Finding the biaxial strain in the (001) plane that gives GeSnSe4 (I-4) the wanted minimum direct gap

The aim is to locate the biaxial strain in the (001) plane for which GeSnSe4 (I-4) has a minimum direct gap of 2.374 eV, accurate to 0.006 eV, and GPAW calculations at the GLLB-SC level serve this purpose. Before these calculations, all structures were relaxed using PBEsol. Only the settings -0.8, 0, +0.8 and +1.6 % are accessible to the calculations, which restricts the comparison to these points.

The opening run is made at 0 % and returns 2.289 eV. This value is too low, and since a single run cannot show which direction to take, a second run is made at −0.8 %, giving 2.244 eV. The last two results, joined by a straight line, point to a setting of about +1.51 %. The nearest one, +1.6 %, gives 2.374 eV. The result is therefore close enough to the target, and the search concluded after three runs.